This search looks through 12 crystals that contain indium for a bulk modulus of 129.45 GPa, within 4.00 GPa. I ran SevenNet-l3i5 calculations in SevenNet 0.13.0 for one candidate after another.

From earlier calculations I already have the formation energy for every candidate, as shown in the following table.

| candidate | formation energy (eV/atom) |
|---|---|
| Al3In5P4N4 (Cm) | −0.216 |
| TiIn3O6 (R3) | −1.861 |
| GaInTeSe (P2/m) | −0.310 |
| GaInAg2O4 (P2/c) | −1.131 |
| GaIn3As2N2 (R3m) | 0.074 |
| Sc5InN6 (C2/m) | −1.572 |
| Zn4AlInO7 (P6_3/mmc) | −1.763 |
| InCuAg2 (Pmm2) | 0.007 |
| ScInO3 (cubic perovskite) | −1.805 |
| ZnAlInO4 (Imma) | −2.006 |
| GaIn3As2N2 (Pm) | 0.068 |
| Nb6InSn (P-4m2) | −0.080 |

Earlier results for crystals that contain indium show that those with a higher formation energy mostly have a lower bulk modulus. I use this to guide the choice. My first calculation was for ScInO3. It gave 120.56 GPa. The result is below the target. Next came ZnAlInO4, with a lower formation energy of −2.006 eV/atom, which gave 159.76 GPa. A straight line through the last two results puts the target at a formation energy of about −1.851 eV/atom. Of the remaining candidates, TiIn3O6 comes nearest (−1.861 eV/atom), and it gave 130.86 GPa. This is the crystal the search was meant to find, and no further candidates need checking.